**Search over pressure for a given lattice parameter c in MgH2O2 (P-3m1)**

At which pressure does the lattice parameter c of MgH2O2 (P-3m1) reach 4.40 Å, within 0.01 Å? This is answered with PBE+D3(BJ) calculations in Quantum ESPRESSO. Calculations can be carried out only at the following settings: 0, 1.5, 3 and 6 GPa.

The first run, at 0 GPa, gives 4.61 Å. It is known that pressure usually shortens the lattice parameters. With the current value too high, the search moves to 3 GPa, and the run returns 4.48 Å.

Using a straight line through the last two runs, the estimate is about 4.8 GPa. The nearest setting, 6 GPa, yields 4.40 Å. This is within the tolerance of the target, and the search ends.